The aim is to find the share of Pt replaced by Pd at which Pt2SiGe (Pmn2_1) has a maximum zone-centre vibration frequency of 348.5 cm⁻¹, to within 1.0 cm⁻¹. Calculations use PET-OMat-S in UPET. Only the settings 0, 25, 50, 75 and 100 % can be used.

We start at 75 %. The result is 350.3 cm⁻¹.

This is too high. One run does not show which way to go, so a second run is made at 25 %. It gives 381.2 cm⁻¹.

Wrong direction. The next setting is 100 %, on the other side, which gives 347.9 cm⁻¹.

This value is within the tolerance of the target. The search took three runs in total.